Screening of crystals that contain silicon for minimum direct gap

The search seeks, among 15 crystals that contain silicon, one with a minimum direct gap of 1.19 eV to within 0.20 eV, calculating each candidate in turn with PBE0 in the unnamed plane-wave code. The calculations use structures relaxed earlier with PBEsol.

The candidates, with their known mean atomic mass:

\begin{tabular}{lrr}
\hline
candidate & structure & mean atomic mass (u) \\
\hline
Si2SnO6 & C222 & 30.1 \\
Si2N2O & Cmc2\_1 & 20.0 \\
SnSiO4 & P2\_1 & 35.1 \\
SiO2 & P4\_12\_12 & 20.0 \\
HfSiO4 & P2\_1 & 45.1 \\
SiGeO4 & I4\_1md & 27.5 \\
ZrSi2O6 & C222 & 27.0 \\
Si2Sn & I4\_1/amd & 58.3 \\
TiSi2O6 & C222 & 22.2 \\
TiSiSn2O8 & P3m1 & 36.8 \\
ZnSiN2 & R3m & 30.4 \\
Si4GeC5 & I-4m2 & 24.5 \\
SnSiO4 & C2 & 35.1 \\
TiSiO4 & C2 & 23.3 \\
Ti2Pt2SiGe & R3m & 97.8 \\
\hline
\end{tabular}

The choice is guided by earlier results for crystals that contain silicon, in which the minimum direct gap is mostly smaller where the mean atomic mass is higher.

1. The first calculation, of SiO2, yields 8.14 eV.
2. The value is too high. Si2Sn is calculated next, because its mean atomic mass of 58.3 u is higher. The result is 1.32 eV.

It is thus the crystal sought, found after two runs.